Candidates for a given band gap from crystals that contain caesium

The goal is to find, among 11 crystals that contain caesium, a crystal with a band gap of 2.1 eV. A deviation of 0.1 eV is accepted. The band gap of each candidate is computed separately with PBEsol in GPAW. Structural relaxation was done separately, using PBE.

The following table gives the mean atomic mass of all candidates. These values were available before the search.

| candidate | structure | mean atomic mass (u) |
|---|---|---|
| CsTlI2 | P-3m1 | 147.77 |
| CsLiPb2Cl6 | P4/mmm | 76.70 |
| CsLiNb2O6 | R3m | 42.17 |
| CsYHf2O6 | P4/mmm | 67.48 |
| CsK3Cd4Sb4 | P2/m | 98.91 |
| CsAu3SbCl | P3m1 | 146.84 |
| CsNaCd8Bi6 | Pmmm | 144.32 |
| CsBe2BO3F2 | R32 | 27.53 |
| CsScHf2O6 | P4/mmm | 63.08 |
| Cs5Ag3 | P3m1 | 123.52 |
| CsLaHf2O6 | P4/mmm | 72.48 |

Within crystals that contain caesium, the mean atomic masses and band gaps from earlier results mostly move in opposite directions. A higher mean atomic mass thus points to a smaller band gap. This guides which candidate is tried next.

The calculation for Cs5Ag3 comes first. It yields 0.0 eV. The value is below the target. The next candidate needs a lower mean atomic mass. CsLaHf2O6 has 72.48 u and gives 3.1 eV. A straight line through the last two results puts the target at a mean atomic mass of about 88.94 u. Of the crystals left, CsK3Cd4Sb4 comes nearest with 98.91 u, and it gives 0.0 eV. The target is estimated at a mean atomic mass of about 81.01 u by a straight line through the last two points, and CsLiPb2Cl6, with 76.70 u, is the closest remaining choice. It gives 2.1 eV. The tolerance is met by this crystal. The search took four runs in total.